Out of 11 crystals that contain aluminium, we want one whose minimum direct gap comes to 1.32 eV, with a tolerance of 0.20 eV. The minimum direct gap is computed with LDA in GPAW, one candidate after another. The geometries come from an earlier relaxation with PBE.

We already know the mean atomic mass of all candidates. Here it is:

| candidate | mean atomic mass (u) |
|---|---|
| CaLiAlF6 (P-31c) | 21 |
| Al2O3 (R-3) | 20 |
| AlGaIn2N4 (P3m1) | 48 |
| Sc3AlO6 (R3) | 26 |
| Al3In3As5P (P3m1) | 69 |
| ScAlGa2N4 (P3m1) | 33 |
| Sr2NbAlO6 (P4/mmm) | 39 |
| GaAlN2 (P3m1) | 31 |
| NbAlSi2O8 (I-4m2) | 25 |
| LaScAl2O6 (P4/mmm) | 33 |
| TiAl2PbO6 (R32) | 41 |

Within crystals that contain aluminium, earlier results link the two properties. Crystals with a higher mean atomic mass mostly have a smaller minimum direct gap, and we pick the next candidate with this in mind.

For LaScAl2O6, the first crystal we try, the result is 2.42 eV. Since the result is too high, the next candidate should have a higher mean atomic mass. We take TiAl2PbO6 (41 u) and get 1.25 eV. This is the one we were looking for, found after two runs.